Here we search among crystals. There are 10 crystals that contain aluminium to choose from. We want a band gap of 2.9 eV (within 0.1 eV). Each calculation uses SIESTA with WC and covers one candidate. To guide the choice, we use the mean atomic mass. It is known for all candidates, as listed below.

| candidate | mean atomic mass (u) |
|---|---|
| Al3As2N (Imm2) | 40.8 |
| Al4CuW (I4/mmm) | 59.2 |
| Al2BN3 (P3m1) | 17.8 |
| Al5GaN6 (P31m) | 24.1 |
| Al2Ni2Cu3Ag3 (Pm) | 68.6 |
| Hf2AlC (R-3m) | 99.0 |
| Al2Ga3InN6 (P31m) | 38.5 |
| Al3InSb4 (P-43m) | 85.4 |
| Nb6AlSiC4 (P-6m2) | 55.0 |
| Al2GaInSbAsP2 (Pm) | 62.1 |

Among crystals that contain aluminium, a higher mean atomic mass mostly goes with a smaller band gap. This guides our choice.

1. We begin with Al2Ni2Cu3Ag3. Its calculated band gap is 0.0 eV.
2. Since the value is too low, a crystal with a lower mean atomic mass is chosen next. This is Al2BN3, with 17.8 u, and it gives 3.0 eV.

So this is the crystal that matches the target of 2.9 eV. The search ends.